Task: among 10 crystals that contain sulfur, find one with an effective hole mass of 1.011 mₑ ± 0.020 mₑ. Each candidate is calculated separately with PBE+D3(BJ) in GPAW with local orbitals.

Table: band gap of each candidate, from earlier calculations.

| candidate | structure | band gap (eV) |
|---|---|---|
| In2SeS | R3m | 0.546 |
| Sb8SeS11 | Pm | 1.126 |
| BiSbTeSeS | R3m | 0.730 |
| SnSeS | P2_1/m | 0.666 |
| Sb8Se5S7 | Pm | 0.896 |
| Sb2TeSeS | R3m | 0.399 |
| GaIn3Se2S2 | P3m1 | 0.576 |
| GaInS2 | P3m1 | 0.922 |
| Sb2Te2S | R3m | 0.445 |
| SnSeS | P1 | 0.713 |

Among crystals that contain sulfur, a larger band gap has mostly gone with a larger effective hole mass in earlier results, and the search uses this.

We start with Sb2TeSeS and obtain 0.171 mₑ. Since that is too low, Sb8SeS11, with a larger band gap of 1.126 eV, is next. Result: 1.001 mₑ. This is the crystal that was looked for. Total: two runs.